We ask at which biaxial strain in the (001) plane the density of WSi2 (I4/mmm) reaches 10.18 g/cm³, within 0.02 g/cm³, and answer this with calculations using AM05 in SIESTA 5.4.2. Only the settings -2.25, -1.5, -0.75 and 0 % enter the calculations, so the answer must come from among them.

Starting at 0 %, we find 9.99 g/cm³. The search now has a value that is too low. Because stretching a crystal usually lowers its density, it turns to −0.75 %, and this run produces 10.11 g/cm³. The two most recent runs define a straight line that meets the target at about −1.19 %. The run at −1.5 %, the nearest available setting, gives 10.23 g/cm³. The neighbouring settings −1.5 % and −0.75 % give results on either side of 10.18 g/cm³, but neither falls within the tolerance. The closer of the two is −1.5 %, with 10.23 g/cm³. A straight line between the two results reaches the target at about −1.19 %.